For SrO (rock salt), the share of Sr replaced by Ca is sought at which the band gap equals 3.39 eV within a tolerance of 0.01 eV. The band gap is calculated with TPSS using VASP. Calculations are available only at 0, 25, 50, 75 and 100 %.

A first calculation at 0 % yields 3.36 eV.

A value that is too low at the very edge of the range leaves only one direction open. Accordingly, 50 % is tried next, with a result of 3.43 eV.

A straight line through the last two runs reaches the target at about 21 %. The nearest available setting lies at 25 %, where the result is 3.39 eV.

With 3.39 eV at 25 %, the target is met. In total, three runs were needed.